At what share of Nb replaced by Ta does the Debye temperature of NbP (I4_1md) reach 463.9 K, to within 5.0 K? Calculations with PBEsol in VASP answer the question. Only certain settings are open to the calculations here, namely 0, 25, 50, 75 and 100 %.

The opening run is made at 50 % and returns 490.8 K.

Too high, then. Since one result says nothing about the direction of change, a further run follows at 25 %, producing 521.4 K.

A straight line through the last two runs reaches the target at about 72 %. The nearest available setting is 75 %, which gives 465.7 K.

That lies within the tolerance, and no further runs are needed.